The question addressed is which of 14 point defects in crystals that contain carbon has a substitution energy of 7.26 eV, within 0.30 eV. The substitution energy is calculated one candidate at a time with PBEsol in VASP 6.6.1. Earlier calculations provide the change in volume per atom of every candidate, as shown below.

```
candidate,crystal structure,defect,change in volume (%)
Hf2CO,R-3m,"Ti-doped, cell of 28 atoms",-1.01
Zr2Hf2C3N,R-3m,"Bi-doped, cell of 32 atoms",2.40
Si4GeC3,P-4m2,"N-doped, cell of 32 atoms",-0.60
Al4C3,R-3m,"Mg-doped, cell of 28 atoms",1.48
WMo2C3,P-6m2,"Cr-doped, cell of 24 atoms",-1.47
TaSiC2,P6_3mc,"Bi-doped, cell of 32 atoms",3.95
SiC,wurtzite,"Sb-doped, cell of 48 atoms",4.29
ScAl3C3,P6_3/mmc,"Si-doped, cell of 42 atoms",-0.77
MgAl2C2,P-3m1,"Sn-doped, cell of 30 atoms",3.20
MoSiC2,P-4m2,"Nb-doped, cell of 32 atoms",0.50
ZrC,rock salt,"Bi-doped, cell of 32 atoms",1.79
ZrNb3C4,R-3m,"N-doped, cell of 32 atoms",-0.19
Ti3CN2,P-3m1,"Sn-doped, cell of 24 atoms",2.78
HfTaNbC3,P3m1,"Zr-doped, cell of 24 atoms",0.99
```

The selection is guided by a trend seen in earlier results for point defects in crystals that contain carbon: where the change in volume per atom is larger, the substitution energy is mostly higher as well.

1. A first calculation was made for Zr-doped HfTaNbC3, giving -0.84 eV.
2. To bring the result up, a candidate with a larger change in volume per atom is needed. The next calculation is for Bi-doped TaSiC2, with a change in volume per atom of 3.95 %, and gives 3.60 eV.
3. Since the result was too low, Sb-doped SiC was chosen next for its larger change in volume per atom of 4.29 %. A value of 7.34 eV was obtained.

For Sb-doped SiC, a value of 7.34 eV was found, which meets the target of 7.26 eV. The search took three runs.